## Setting the band gap of CdS (zinc blende) through the pressure

This section determines, by calculation with r2SCAN+D3(BJ) in GPAW, the pressure that gives CdS (zinc blende) a band gap of 1.757 eV to within 0.010 eV. At settings other than 0, 2, 4, 6 and 8 GPa, no runs could be done.

The calculation at 0 GPa serves as a starting point and gives 1.546 eV. The first run was made at one end of the available range of settings, and its value was too low. Only settings on one side therefore remain, and the next run, at 4 GPa, gives 1.666 eV.

The last step went in the right direction but not far enough. The next run is at 6 GPa, further along, and gives 1.715 eV. A linear estimate from the last two results places the target near 7.7 GPa. The run is made at 8 GPa, the closest available setting, and yields 1.758 eV. This result is close enough to the target of 1.757 eV, so the search stops here, after four runs in total.

The following table records each run in the sequence in which it was made.

```
pressure (GPa)	band gap (eV)
0	1.546
4	1.666
6	1.715
8	1.758
```